I looked for a crystal among 16 crystals of four elements whose band gap is 1.43 eV, allowing 0.10 eV either way, using MS2 in GPAW 26.7.0 on one candidate at a time. The crystal structures were relaxed beforehand with r2SCAN, not with the method used here. Below are the candidates with their known mean atomic mass.

| candidate | structure | mean atomic mass (u) |
|---|---|---|
| Cs2SnPbBr6 | Fm-3m | 107 |
| AlInBN3 | P3m1 | 32 |
| AlGa4InP6 | P3m1 | 51 |
| TiNiSiGe | Pmn2_1 | 52 |
| TaNb4CrN6 | P3m1 | 57 |
| Ta2NbCN2 | Pm | 82 |
| NaLaHf2O6 | Amm2 | 61 |
| HgSnTeS | P4/mmm | 120 |
| BaZrAl2O6 | P4/mmm | 38 |
| SrPt2BiP | I4mm | 144 |
| HfTiPb2O6 | P4mm | 74 |
| Rb2Pt3Se2S2 | Fmm2 | 109 |
| Sc2AlGaO6 | Cm | 28 |
| AlGa2BN4 | Pm | 29 |
| Ge2SnS4O2 | P1 | 47 |
| K2SnPbCl6 | P4/mmm | 62 |

Among crystals of four elements, a higher mean atomic mass has mostly gone with a smaller band gap in earlier results, so I let that guide which candidate to try. The first run, on HgSnTeS, gives 0.00 eV. To bring the value up I go to a lower mean atomic mass: Ta2NbCN2 at 82 u gives 0.00 eV. That is too low, so I take a crystal with a lower mean atomic mass: Ge2SnS4O2, with 47 u. It gives 1.91 eV. The last two results define a straight line that reaches the target at a mean atomic mass of about 56 u. Of the candidates not yet calculated, TaNb4CrN6 (57 u) is closest, and its result is 0.00 eV. Drawing a straight line through the two most recent results, the target corresponds to a mean atomic mass of roughly 50 u. Of the candidates left, AlGa4InP6 (51 u) is nearest, and its result is 1.46 eV. This crystal meets the target within the tolerance, and I stopped after five runs.